We want the pressure at which BaSrZrHfO6 (Pmmm) has a lattice parameter c of 5.808 Å, give or take 0.005 Å. I used PBEsol in the unnamed code to find it. The settings available to me are 0, 2.5, 5, 7.5 and 10 GPa, and nothing in between.

Starting at 2.5 GPa, I got 5.834 Å.

The current value is too high. The relevant fact here is that pressure usually shortens the lattice parameters. Following it, the next setting is 5 GPa. That run gives 5.807 Å. That is close enough to the target of 5.808 Å, and I stopped there.